Among 13 crystals that contain zirconium, the search looks for a formation energy of −0.40 eV/atom, within 0.10 eV/atom. Each candidate is calculated in turn with r2SCAN in VASP. The mean nearest-neighbour distance of each candidate, known from earlier calculations:

```
candidate   structure  mean nearest-neighbour distance (Å)
ZrTi3S8          C222                               2.4143
ZrSiSnC          Pmm2                               2.1830
Sr2ZrSnO6       Fm-3m                               2.2154
ZrPt        CsCl type                               2.8952
ZrHf3PC3         Pmmm                               2.3440
Ba3ZrTi2O9       Pmm2                               2.1245
ZrHfSn2O8         P-1                               2.0673
Zr3CN2           C2/m                               2.3009
Zr2Ag          I4/mmm                               3.0238
BaSrZrO4         Cmcm                               2.2142
Zr2HfSiO8          Cm                               1.9158
ZrHf2GeO8        C2/m                               1.9740
ZrTiGe2O6        Amm2                               1.8952
```

The choice is guided by earlier results for crystals that contain zirconium: where the mean nearest-neighbour distance is larger, the formation energy is mostly higher as well.

1. ZrTiGe2O6 is run first and yields −2.45 eV/atom.
2. Too low. Next comes ZrTi3S8, with a larger mean nearest-neighbour distance of 2.4143 Å, giving −1.42 eV/atom.
3. Joining the last two results by a straight line points to a mean nearest-neighbour distance of about 2.9284 Å. Among the rest, ZrPt, at 2.8952 Å, is closest. Its result is −0.99 eV/atom.
4. Below the target. A larger mean nearest-neighbour distance is tried with Zr2Ag (3.0238 Å), which gives −0.11 eV/atom.

After four runs, the search stops without a result. The results so far and the rule behind the search put the mean nearest-neighbour distance of the wanted crystal between 2.8952 Å and 3.0238 Å. No untried candidate lies in that range. The closest result was Zr2Ag, with −0.11 eV/atom.